It was to be found at which biaxial strain in the (001) plane the Fermi velocity of TiN (rock salt) comes to 7.250 ×10⁵ m/s, within 0.020 ×10⁵ m/s. For this, calculations were run with PBE in Quantum ESPRESSO 7.5. No runs can be made at settings other than -2, -1, 0, +1 and +2 %.

A value of 7.038 ×10⁵ m/s was obtained from the first run, at 0 %. Too low a value was obtained, and one run does not show which way to go. A second run at +1 % gave 6.897 ×10⁵ m/s. Since the value moved away from the target, a run on the other side at −2 % followed and gave 7.247 ×10⁵ m/s. The tolerance is met by this value, so the search was concluded.